In this part we want to find the pressure at which the density of Au3PtSn2Bi2 (P3m1) reaches 12.52 g/cm³, within 0.01 g/cm³. To answer this we ran calculations with SevenNet-l3i5 in SevenNet 0.13.0. Our choice was restricted to the settings we could actually run, which were 0, 0.5, 1 and 2 GPa.

We started at 0 GPa and got 12.22 g/cm³. Since pressure raises the density and our value was too low, it made sense to try 1 GPa next. That run gave 12.37 g/cm³. A linear estimate based on the last two runs gives about 2.00 GPa. We ran 2 GPa, as close to that as possible, and obtained 12.51 g/cm³. That is within the tolerance, so the search stops here.